Finding a crystal with a target minimum direct gap among crystals that contain aluminium

The aim is to find, among 11 crystals that contain aluminium, one with a minimum direct gap of 5.4 eV to within 0.1 eV. I compute the minimum direct gap for one candidate at a time using r2SCAN in VASP 6.6.1.

From earlier calculations, I have the following values of volume per atom for the candidates.

```
candidate	volume per atom (Å³)
AlGaTe2 (I4/mcm)	28.963
AlInP2 (I-42d)	22.869
YSc3AlN5 (Imm2)	11.536
KHf2AlO6 (P4/mmm)	13.074
Al3BP2N2 (P-4m2)	12.845
ScAlIn2N4 (I-4)	13.868
AlGaAg2S4 (I-4)	21.320
Al2GaInSbAsP2 (Cm)	24.303
LaLuAl2O6 (R32)	10.439
AlCd2AgSe4 (I-42m)	26.697
ScAl3Ga4N8 (Pm)	11.408
```

Since earlier results for crystals that contain aluminium mostly pair a larger volume per atom with a smaller minimum direct gap, I use the volume per atom to pick which candidate to try. The first candidate is YSc3AlN5, for which I obtain 1.2 eV. With the result below the target, I move to LaLuAl2O6, whose volume per atom of 10.439 Å³ is smaller. The calculation gives 5.4 eV. This crystal is the one sought, as its value is close enough to 5.4 eV to meet the tolerance.